The aim is to find the share of Cd replaced by Li that gives CdAg (CsCl type) a lattice parameter a of 4.666 Å, to within 0.010 Å. Runs with PBEsol in GPAW 26.7.0 settle the question. Runs are available only at the following settings: 0, 33.3, 66.7 and 100 %.

The first calculation is done at 100 % and comes out at 4.412 Å.
Since the first value, taken at one end of the available settings, was too low, the remaining candidates all lie on a single side. Next comes 66.7 %, and it gives 4.510 Å.
A linear estimate from the last two runs points to about 14 %. The run is made at 0 %, the nearest available setting, and yields 4.668 Å.
This result is close enough to the target of 4.666 Å, and the search stops after three runs.